We have 11 crystals that contain rhodium and want one whose elastic constant C13 is 178 GPa, give or take 6 GPa. We calculate the elastic constant C13 for one candidate after another with PET-MAD-S 1.6 in UPET.

Here is the formation energy for each candidate, taken from earlier calculations.

| candidate | formation energy (eV/atom) |
|---|---|
| BaRh2Sb2 (I4/mmm) | -0.78 |
| RhW (P4/mmm) | -0.13 |
| Hf2Rh (I4/mcm) | -0.62 |
| PtRhIr2 (P4mm) | -0.01 |
| TiAl2Rh (P3m1) | -0.42 |
| PtRhRu2 (P4mm) | 0.01 |
| Zr2Rh2BiSb (R3m) | -0.99 |
| BaRh2AsP (I4mm) | -1.04 |
| Al4CuRh (I422) | -0.43 |
| Pt5Rh (P4/mmm) | -0.02 |
| Nb6PtRh (P4/mmm) | -0.17 |

If we look at earlier results for crystals that contain rhodium, a higher formation energy mostly comes with a higher elastic constant C13. We choose the next candidate with that in mind.

The first candidate is BaRh2Sb2, which gives 46 GPa. Since we're below the target, we try PtRhRu2, with its higher formation energy of 0.01 eV/atom. It gives 182 GPa. PtRhRu2 gives 182 GPa, which meets the target of 178 GPa after two runs.